Adjusting pressure to reach a chosen band gap in Al2Ga2SbAs3 (Fmm2)

Question: at which pressure does the band gap of Al2Ga2SbAs3 (Fmm2) reach 0.60 eV, within 0.01 eV? Calculations with PBEsol in VASP are used to find out. Calculations are limited to 0, 1, 2, 3 and 4 GPa.

At 0 GPa the result is 0.57 eV. Too low on the first run, which already used an extreme setting. The remaining choices all lie on one side. Trying 2 GPa: 0.63 eV. The last two runs, joined by a straight line, put the target near 1.0 GPa. Next is 1 GPa, the nearest available, with 0.60 eV. Close enough to 0.60 eV. Stopped after three runs.